### Dependence of the band gap of LiGe2BiO6 (P4/mmm) on pressure

At which pressure does LiGe2BiO6 (P4/mmm) attain a band gap of 0.726 eV, within 0.040 eV? The question was addressed by a series of PBE calculations in VASP. Of all conceivable settings, runs are possible only at 0, 3, 6, 9 and 12 GPa.

An initial calculation at 0 GPa resulted in 0.516 eV. The first run was made at the extreme end of the available settings, and its result was too low. Only settings on one side therefore remain, and 6 GPa was taken next. It gave 0.908 eV.

From a straight line through the last two points, the target is expected at approximately 3.2 GPa, so the nearest available setting, 3 GPa, was used next, giving 0.716 eV. With this result inside the tolerance, the search was concluded after three runs.